## Comparing crystals of space group Pmm2 that contain oxygen against a target formation energy

Calculations with PBE+D3(BJ), run in VASP, are made one candidate at a time to find which of 11 crystals of space group Pmm2 that contain oxygen reaches a formation energy of -0.778 eV/atom, within 0.080 eV/atom.

The table lists the mean nearest-neighbour distance of each candidate, taken from earlier calculations.

| candidate | mean nearest-neighbour distance (Å) |
|---|---|
| ZnCdSn2O4 | 2.1024 |
| ZnSn5O6 | 2.1594 |
| ZrHfSi2O8 | 1.8658 |
| HfNbGe2O8 | 1.9448 |
| ZrHfGe2O8 | 1.9499 |
| ZrHfNb2O8 | 2.0521 |
| LaBiO3 | 2.3306 |
| KTlSeO | 2.4333 |
| TiHgCl2O2 | 2.1778 |
| AlAgSeO | 2.1683 |
| ScBiO3 | 2.1456 |

Earlier results indicate that, for crystals of space group Pmm2 that contain oxygen, the formation energy is mostly higher where the mean nearest-neighbour distance is larger. The choice of candidates follows this pattern.

First in line is LaBiO3, with a calculated value of -2.250 eV/atom. The value falls short of the target, so the next choice is KTlSeO, whose mean nearest-neighbour distance is larger at 2.4333 Å. Its result is -0.733 eV/atom. This crystal is the one that was looked for, and the search ends here.